**Search among crystals that contain gallium for a crystal with a prescribed minimum direct gap**

The question addressed was which of 11 crystals that contain gallium attains a minimum direct gap of 1.73 eV, within 0.07 eV. The minimum direct gap was calculated successively for single candidates, using r2SCAN+D4 with the unnamed code.

The table below gives the mean nearest-neighbour distance of each candidate, as obtained in earlier calculations.

```
candidate     structure  mean nearest-neighbour distance (Å)
GaIn3Cd2O8         R-3m                               2.0919
GaN            wurtzite                               1.9391
GaSb        zinc blende                               2.6434
GaInN2            P-4m2                               2.0104
GaBAs2              R3m                               2.1713
GaP            wurtzite                               2.3488
LaGaO3             R-3c                               2.0606
Ga2Se2S            Imm2                               2.2981
Ga4TeSe2S          P3m1                               2.4523
Ga2BP3             Imm2                               2.1060
GaCuSe2           I-42d                               2.4029
```

In earlier results for crystals that contain gallium, candidates with a larger mean nearest-neighbour distance mostly showed a smaller minimum direct gap. The search is directed accordingly. Ga4TeSe2S was calculated first, yielding a minimum direct gap of 1.10 eV. A result below the target was obtained, so GaP was selected, having a smaller mean nearest-neighbour distance of 2.3488 Å. The calculation gave 1.77 eV. This crystal is therefore the one that was sought, and the search is ended.